## Target band gap of GaAs (zinc blende): search over biaxial strain in the (001) plane

Sought: the biaxial strain in the (001) plane that gives GaAs (zinc blende) a band gap of 0.23 eV, within 0.01 eV. All runs were made with PBE in VASP. No settings other than -1.5, -0.75, 0 and +1.5 % were considered in the calculations.

A first run is made at 0 %. It gives 0.15 eV. As the value is too low and a single run gives no direction, a further run at -1.5 % is required. It gives 0.23 eV. The target 0.23 eV is thereby reached within the tolerance, and no further runs were made.